**Determination of the biaxial strain in the (110) plane that yields a prescribed density in Sr2ZrSnO6 (P4/m)**

A sequence of runs with PBEsol in VASP 6.6.1 is carried out to identify the biaxial strain in the (110) plane at which the density of Sr2ZrSnO6 (P4/m) equals 5.838 g/cm³ within 0.008 g/cm³. The settings considered here are restricted to -1, -0.5, 0, +0.5 and +1 %.

A first calculation at +0.5 % gives 5.854 g/cm³. It is known that stretching a crystal usually lowers its density. With the current value too high, the calculation was therefore repeated at +1 %, which yielded 5.812 g/cm³. None of the available settings reproduces 5.838 g/cm³ within the tolerance. It lies between the values for the adjacent settings +0.5 % and +1 %, of which +0.5 % is the closer, with 5.854 g/cm³. A straight line through both results reaches the target at approximately +0.69 %.